The question was which biaxial strain in the (010) plane gave Zn2CdHg2S5 (Imm2) a strain normal to the plane of 0.61 %, within 0.10 %. It was answered with calculations using PBE in VASP. The workflow allowed runs at -1.5, -0.75, +0.75 and +1.5 % and at no other settings.

The first run, at +0.75 %, gave −0.61 %. The run left the value too low. As a crystal that is stretched in a plane usually gets thinner across it, the setting was moved to −1.5 %, and the result was 1.26 %. The last two runs, joined by a straight line, pointed to about −0.72 %. At −0.75 %, the closest available setting, the result was 0.62 %. The tolerance was met at this point, and the search ended.